A Debye temperature to order: choosing from crystals that contain aluminium

I had 15 crystals that contain aluminium and wanted one with a Debye temperature of 275 K, give or take 20 K. Using MACE-MPA-0 in MACE 0.3.16, I calculated the Debye temperature for one candidate after another.

The table gives the mean atomic mass of each candidate, which I knew beforehand:

```
candidate,mean atomic mass (u)
AlInB2N4 (P-4m2),27.43
Al2In3As3P2 (R3m),68.51
Al4Sb2AsP (Pm),57.17
Al4SbAs2P (R3m),51.31
Zn2AlPN4 (I-4),30.59
SrTiAl2O6 (P4/mmm),28.54
Al2Ga2SbN3 (Pm),44.65
MgAl4CdS8 (F-43m),35.79
ScAlInN3 (P3m1),38.13
MnAl2Ni3 (I4/mmm),47.50
Al6Cu2Ru (I4/mmm),43.34
Al2Ga3As3N2 (R3m),51.59
Al3GaSe6 (R3),62.45
ScZrAl6 (Fm-3m),37.26
ScZn2Al3O8 (Cm),27.48
```

In earlier results for crystals that contain aluminium, a higher mean atomic mass is mostly paired with a lower Debye temperature. I used that pattern to decide which candidate to try. I started with ScZn2Al3O8, which gives 626 K. Since the value is too high, I chose Al4Sb2AsP, with a mean atomic mass of 57.17 u, which is higher. The result is 323 K. Drawing a straight line through the last two results, I expect the target near a mean atomic mass of 61.87 u. The closest candidate left is Al3GaSe6, at 62.45 u, which gives 275 K. That meets the target of 275 K, so this crystal is the one.